r2SCAN calculations in VASP are used to find the share of Ge replaced by Hf at which the density of Ge3N4 (Fd-3m) equals 9.442 g/cm³ to within 0.200 g/cm³. Runs are available at 0, 33.3, 66.7, 83.3 and 100 % and at no other settings.

Starting at 33.3 %, we get a result of 8.136 g/cm³. Since the result is below the target and one run gives no direction, we add a run at 83.3 %, which yields 10.095 g/cm³. At 66.7 %, the available setting closest to the linear estimate of 67 % from the last two runs, the result is 9.453 g/cm³. With this result inside the tolerance, we stop after three runs.